Wanted is the pressure at which the bulk modulus of W (bcc) comes to 361 GPa, give or take 2 GPa. The answer comes from calculations with PBEsol in Quantum ESPRESSO 7.5. The available settings are limited to 0, 2, 4 and 8 GPa.

The first run is at 4 GPa and gives 346 GPa.

The result lies below the target. The direction is not yet known from a single run. A second run at 2 GPa gives 337 GPa.

By a straight line through the last two results, the target lies at about 7.3 GPa. The nearest setting available is 8 GPa. There the result is 362 GPa.

The result is close enough to the target. No further runs are needed.